Calculations with PBEsol in Quantum ESPRESSO 7.5 were run one candidate at a time to find which of 8 crystals that contain barium gives a refractive index of 2.44 within 0.02. The structures were not relaxed in these runs. They had been relaxed earlier with PBE.

The band gap of each candidate was already known from earlier calculations and is listed below.

| candidate | band gap (eV) |
|---|---|
| BaTiO3 (R3m) | 2.57 |
| BaTiO3 (P4mm) | 1.77 |
| BaBrF (P4/nmm) | 4.73 |
| BaBrCl (P4/nmm) | 4.28 |
| BaSrTi2O6 (I4mm) | 1.80 |
| BaZrO3 (cubic perovskite) | 3.08 |
| BaTiO3 (cubic perovskite) | 1.71 |
| BaTiO3 (Amm2) | 2.34 |

Among crystals that contain barium, earlier data showed band gap and refractive index mostly moving in opposite directions: a larger band gap usually meant a lower refractive index. Candidates were picked accordingly.

BaTiO3 (cubic perovskite) was calculated first. Its refractive index came out at 2.60. Too high. The next candidate, BaTiO3 (Amm2), had a larger band gap (2.34 eV) and gave 2.36. Drawing a straight line through the last two points gave a band gap of about 2.13 eV. BaSrTi2O6, with 1.80 eV, was nearest among those left and yielded 2.44. This crystal matched the requirement, and the search ended after three runs.